Target: a net spin moment per atom of 0.17 μB, within 0.01 μB. Candidates: 11 crystals of space group P3m1. Method: LDA in Quantum ESPRESSO, one candidate per run. All geometries had been optimized with PBE+D3(BJ) before this work. Known values of density of states near the Fermi level from earlier calculations:

<table>
<tr><th>candidate</th><th>DOS within 0.2 eV of the Fermi level (states/eV per atom)</th></tr>
<tr><td>V2TeSe3</td><td>0.852</td></tr>
<tr><td>ReWTeS3</td><td>0.469</td></tr>
<tr><td>VAsBr</td><td>1.024</td></tr>
<tr><td>VWSe3S</td><td>0.446</td></tr>
<tr><td>VSnSeS3</td><td>0.420</td></tr>
<tr><td>PtReSeS3</td><td>0.883</td></tr>
<tr><td>TiPt2Te5Se</td><td>0.497</td></tr>
<tr><td>VMoSe2S2</td><td>0.546</td></tr>
<tr><td>YMoSe3</td><td>0.873</td></tr>
<tr><td>VSbS4</td><td>0.526</td></tr>
<tr><td>VPtSe2S2</td><td>0.460</td></tr>
</table>

The choice follows a trend from earlier results for crystals of space group P3m1: where the density of states near the Fermi level is higher, the net spin moment per atom is mostly smaller.

1. A first calculation, for VAsBr, gives 0.00 μB.
2. Since this is too low, a crystal with a lower density of states near the Fermi level is taken next: VMoSe2S2, with a density of states near the Fermi level of 0.546 states/eV per atom, which gives 0.03 μB.
3. Below the target, the search moves to a lower density of states near the Fermi level and takes VSnSeS3 (0.420 states/eV per atom). This gives 0.18 μB.

This crystal is the one sought, and the search stops.